SiC (P6_3mc): the shear strain between [1-100] and [0001] required for a prescribed band gap

For SiC (P6_3mc), we searched for the shear strain between [1-100] and [0001] yielding a band gap of 1.99 eV within 0.01 eV, with each run calculated at the LDA level in SIESTA. The geometries were taken from earlier relaxations performed with HSE06. Runs can be carried out only at 0, +1.2, +2.4 and +3.6 %, with no intermediate settings.

A first calculation at +1.2 % gives a value of 2.15 eV. Being too high, this value called for a second run to establish the direction, and at +2.4 % we find 2.07 eV. A straight line through the last two runs reaches the target at about +3.6 %. The nearest available setting is +3.6 %, which gives 1.99 eV. Since this is within the tolerance, the search is complete after three runs.